Adjusting the strain along [1-100] under uniaxial stress to set the mean nearest-neighbour distance of Ga2InSbAs2 (P3m1)

Using PBEsol in VASP, we look for the strain along [1-100] under uniaxial stress that gives Ga2InSbAs2 (P3m1) a mean nearest-neighbour distance of 2.5345 Å, within 0.0007 Å. We are restricted to the settings -2.4, -1.2, 0, +1.2 and +2.4 %, since these are the only ones for which calculations can be run.

At 0 %, the starting point, the result is 2.5426 Å. It helps here to recall that stretching a crystal usually moves its atoms apart. The value obtained so far is too high, so the next run uses −2.4 %, on the side this indicates, and yields 2.5329 Å. The target thus lies between the results at −2.4 % and 0 %, so the next run is made at −1.2 %, between the two. It gives 2.5366 Å. Neither −2.4 % nor −1.2 % gives a result within the tolerance, although the target of 2.5345 Å lies between them and they are neighbours among the available settings. Of the two, −2.4 % is closer, at 2.5329 Å. Drawing a straight line between the two results, one reaches the target at about −1.9 %.